At which strain along [001] under uniaxial stress does the volume per atom of CaTiCl5 (C2/c) come to 25.75 Å³, within 0.01 Å³? Calculations with PBEsol in GPAW 26.7.0 are used to answer this. The available settings are limited to -0.75, 0, +0.75 and +1.5 %.

Starting at +1.5 %, the result is 25.84 Å³.

So far the result is too high. It is known that stretching a crystal usually gives it more volume. This points to +0.75 % as the next setting, and it gives 25.75 Å³. The result lies close enough to the target of 25.75 Å³, so no further run is needed.